Search over thickness of a film with (010) faces for the target band gap of ZnCdSe2 (Cm)

This entry tracks a search for the thickness of a film with (010) faces that brings the band gap of ZnCdSe2 (Cm) to 1.918 eV, within 0.040 eV, using PBEsol calculations in GPAW. Calculations are available only at the following settings: 4.1, 6.2, 8.3 and 10.3 Å.

At 4.1 Å, the starting point, the result is 2.382 eV.

The first run sat at one end of the available settings and its value came out too high. That leaves only the settings on one side, so the next run uses 6.2 Å, which gives 1.904 eV. That meets the target within the tolerance, which ends the search after two runs.